**Crystal selection by ionisation energy among films that contain selenium**

The question is which of 10 films that contain selenium has an ionisation energy equal to 5.89 eV to within 0.08 eV. Candidates are calculated one after another with PBE+D3(BJ), using CP2K.

The band gap of each candidate, known from earlier calculations, is listed below.

```
candidate,crystal structure,film,band gap (eV)
Ga2Se3(010),Cc,5.8 Å,1.44
Rb2Se(111),antifluorite,4.6 Å,1.59
CdSe(10-10),wurtzite,3.7 Å,1.83
AlAgSeS(010),Cc,12.5 Å,1.80
LaBiSe2O(100),P4/nmm,8.2 Å,0.69
ZnCdSeS(11-20),R3m,4.1 Å,2.23
Hg2TeSe(110),Pmc2_1,3.9 Å,0.98
ZnCdTeSe(110),–,"9 Å, Se at the surface",1.27
RbLuSe2(11-20),R-3m,6.2 Å,1.51
BiSb3Te4Se2(010),Cm,4.2 Å,1.23
```

Among films that contain selenium, a larger band gap has mostly gone with a higher ionisation energy in earlier results. The next candidate is chosen on this basis.

1. Run 1, Rb2Se(111): 2.86 eV.
2. Below target. Selecting a larger band gap: ZnCdSeS(11-20), band gap 2.23 eV, result 5.93 eV.

ZnCdSeS(11-20) meets the target with 5.93 eV. The search required two runs.